To find the biaxial strain in the (001) plane at which Ba2HfSe2S2 (I4/mmm) attains a maximum zone-centre phonon frequency without LO shift of 374 cm⁻¹, within 4 cm⁻¹, we performed a series of HSE06 calculations with the unnamed code. Since runs are possible only at -1.2, 0, +1.2 and +2.4 %, the answer is restricted to these values.

We began at 0 %, where the calculation yields 345 cm⁻¹. The result lies below the target. Because one run alone does not indicate the direction of change, we carried out a second calculation at -1.2 %, which yields 372 cm⁻¹. The result is thus within the tolerance, and the search concluded after two runs in total.